Target: a density of states near the Fermi level of 0.674 states/eV per atom for Fe (bcc), within 0.008 states/eV per atom. To get there, the share of Fe replaced by Pd is changed and each run is calculated in VASP with r2SCAN. The available settings are 0, 3.12, 6.25 and 12.5 %, and no others can be run.

First run at 3.12 %: 0.705 states/eV per atom.

Too high so far, and one run does not show which way to go. A second run at 6.25 % gives 0.676 states/eV per atom.

Target reached, and the search ends after two runs.